For NbN (NiAs type), the strain along [1-100] under uniaxial stress is sought at which the density equals 8.278 g/cm³ within 0.007 g/cm³. The search uses r2SCAN as implemented in the unnamed plane-wave code. Calculations can be run only at the following settings: -1.5, -0.75, 0, +0.75 and +1.5 %.

The search begins at 0 %, where the value is 8.331 g/cm³. It is known that stretching a crystal usually lowers its density. With the present value too high, the search therefore moves to +1.5 %, which returns 8.265 g/cm³. The target therefore lies between the results at 0 % and +1.5 %, so the next run is at +0.75 %, between the two. It gives 8.298 g/cm³. The target of 8.278 g/cm³ falls between the results for +0.75 % and +1.5 %, two neighbouring settings, and outside the tolerance of both. The search therefore closes with no setting found. The nearest result is 8.265 g/cm³, from +1.5 %, and a straight-line estimate places the target at about +1.20 %.